# Adjustment of the mean nearest-neighbour distance of SnPbTeSe (R3m) by variation of the pressure

This page records a search for the pressure that gives SnPbTeSe (R3m) a mean nearest-neighbour distance of 3.021 Å, within 0.003 Å. All runs were made with PBEsol in GPAW. The runs are restricted to 0, 1, 2 and 3 GPa.

The search is started at 0 GPa, where 3.041 Å results.
It is known that pressure usually brings the atoms closer together. With the current value too high, the search was therefore moved to 2 GPa, which gave 3.002 Å.
The linear estimate from the last two runs is about 1.0 GPa. At 1 GPa, the closest setting available, 3.021 Å is obtained.
The target of 3.021 Å is reached within the tolerance. No further settings were tried.